The aim is to identify, among 10 crystals that contain fluorine, a crystal whose heat capacity at 300 K is 21.68 J/(K·mol of atoms) within 0.30 J/(K·mol of atoms). Candidates are calculated sequentially with PET-OMAD-S, using UPET.

The candidates and their mean nearest-neighbour distance, known from earlier calculations, are as follows.

| candidate | structure | mean nearest-neighbour distance (Å) |
|---|---|---|
| Rb3KF4 | Pm-3m | 2.7757 |
| CaAgTeF | P4/nmm | 2.6273 |
| AlInF6 | R-3 | 1.8482 |
| AlF3 | R-3c | 1.8101 |
| Cs2NaInF6 | Fm-3m | 2.3296 |
| LiHF2 | R-3m | 1.3617 |
| GaF3 | R-3c | 1.8993 |
| BeF2 | P3_121 | 1.5530 |
| InF3 | R-3c | 2.0824 |
| Rb2NaRhF6 | Fm-3m | 2.2142 |

For crystals that contain fluorine, earlier results indicate that the heat capacity at 300 K is mostly higher where the mean nearest-neighbour distance is larger. This trend is used to select the next candidate. The first candidate is AlF3, with a calculated heat capacity at 300 K of 19.15 J/(K·mol of atoms). As the result lies below the target, Rb2NaRhF6 is chosen next for its larger mean nearest-neighbour distance of 2.2142 Å. It yields 23.02 J/(K·mol of atoms). Joining the two latest results by a straight line gives a mean nearest-neighbour distance of roughly 2.0743 Å for the target. Among those left, InF3, with 2.0824 Å, lies nearest. Its result is 21.87 J/(K·mol of atoms). This lies within the tolerance, which identifies this crystal as the one sought.